Which of 12 crystals that contain zinc has an effective hole mass of 1.208 mₑ, within 0.040 mₑ? I calculate the effective hole mass one candidate at a time with optB88-vdW in SIESTA 5.4.2. Earlier calculations supply the following band gaps for the candidates.

```
candidate  structure  band gap (eV)
ZnGeN2          R-3m            0.5
La2ZnP2Te      P-6m2            1.1
Mg2Zn3O5        Imm2            1.6
ZnSiN2          R-3m            2.2
Zn4TeSe3         R3m            0.4
ZnBeTeSe        P3m1            1.5
ZnTe             R3m            1.2
Zn5SeS4        I-4m2            1.8
Zn2SiO4         Cmmm            1.8
MgZn2Se2S      I-4m2            2.0
Mg2ZnO3       I4/mmm            2.5
CaZnO2      I4_1/amd            2.5
```

For crystals that contain zinc, earlier results show band gap and effective hole mass mostly rising together: a larger band gap usually means a larger effective hole mass. I pick candidates accordingly.

First, ZnBeTeSe: 0.333 mₑ.

Since the value falls short, I move to a larger band gap and choose CaZnO2 (2.5 eV). The result is 1.208 mₑ.

This is the crystal I was looking for, so the search ends here.